Strain along [001] under uniaxial stress as a means of setting the uniaxial stress of Ta2NbVO10 (Pm)

At which strain along [001] under uniaxial stress does the uniaxial stress of Ta2NbVO10 (Pm) attain -2.81 GPa, within a tolerance of 0.30 GPa? This question is addressed by PBE calculations in VASP 6.6.1. Calculations could be carried out only at -1.5, -0.75, +0.75 and +1.5 %.

An initial calculation at -0.75 % yields -1.50 GPa. The current value is too high. As more stretching needs more tensile stress, the appropriate next setting is -1.5 %, for which the calculation returned -2.99 GPa. The target is thus met at -1.5 %, where the value is -2.99 GPa. In total, two runs were needed. The interpolated setting for exactly -2.81 GPa is approximately -1.409 %.